For Cs2AgBiBr6 (Fm-3m), the biaxial strain in the (001) plane is varied until the band gap reaches 1.918 eV within 0.010 eV. Each run is an HSE06 calculation in VASP 6.6.1. For the crystal structures, a prior relaxation with PBEsol was used. At present, the runs are limited to -2.4, -1.6, -0.8 and 0 %.

First, at 0 %: 2.050 eV.

A first run at the edge of the range gave a value that was too high. Because settings remain on one side only, −1.6 % is tried next. It gives 1.922 eV.

With the target of 1.918 eV met within the tolerance, the search ends.